A search was made for the pressure that brought the lattice parameter c of ZnPb2Te2Se (P3m1) to 10.4860 Å, within 0.0500 Å, using calculations with r2SCAN in VASP 6.6.1. The calculations were restricted to 0, 1.5, 3 and 6 GPa, and no other settings were available.

Starting at 0 GPa, the calculation gave a value of 11.4844 Å. The current value was too high, and because pressure usually shortens the lattice parameters, the search turned to the side this implied. At 3 GPa the result was 10.6892 Å.

Although the previous step moved towards the target, it fell short, and a run at 6 GPa followed. The result was 10.4704 Å. This value satisfied the tolerance set for the target, and the search finished after three runs in total. Interpolated between the runs, a value of exactly 10.4860 Å corresponded to about 5.79 GPa.